# Search of bismuth-doped crystals that contain sulfur by change in volume per atom

The candidates are 11 bismuth-doped crystals that contain sulfur. The goal is a change in volume per atom of 1.891 %, within 0.100 %. We calculate the change in volume per atom of one candidate after another, with PBEsol in VASP 6.6.1.

The table below gives the distance to the site's neighbours for each candidate. The values come from earlier calculations.

| candidate | crystal structure | defect | mean distance to neighbours (Å) |
|---|---|---|---|
| CdPbS2 | R-3m | Bi-doped, cell of 28 atoms | 2.848 |
| Cd5HgTe3S3 | P3m1 | Bi-doped, cell of 36 atoms | 2.819 |
| Cu2ZnSnS4 | I-42m | Bi-doped, cell of 32 atoms | 2.624 |
| PdPtS2 | Pmm2 | Bi-doped, cell of 32 atoms | 2.666 |
| Pb3SeS2 | P2/m | Bi-doped, cell of 24 atoms | 3.080 |
| Zn2SeS | P-4m2 | Bi-doped, −0.8% biaxial strain in the (001) plane, cell of 32 atoms | 2.599 |
| Zn3Cd3Se2S4 | P3m1 | Bi-doped, cell of 36 atoms | 2.791 |
| Sn4Se3S5 | R3m | Bi-doped, cell of 24 atoms | 2.786 |
| Mg3Pb3SeS5 | P3m1 | Bi-doped, cell of 48 atoms | 2.903 |
| SrAgSF | P4/nmm | Bi-doped, cell of 32 atoms | 2.672 |
| PtS | P4_2/mmc | Bi-doped, cell of 32 atoms | 2.669 |

Earlier results for bismuth-doped crystals that contain sulfur help here. In these, the change in volume per atom is mostly smaller when the distance to the site's neighbours is larger.

1. The calculation for Bi-doped Mg3Pb3SeS5 comes first. It gives a change in volume per atom of -0.324 %.
2. That is too low. So a crystal with a smaller distance to the site's neighbours is next: Bi-doped Cu2ZnSnS4, with 2.624 Å. It gives 1.362 %.
3. Too low. Next is Bi-doped Zn2SeS, whose distance to the site's neighbours is smaller (2.599 Å). The result is 1.886 %.

The result meets 1.891 %. This is the crystal we sought, found after three runs.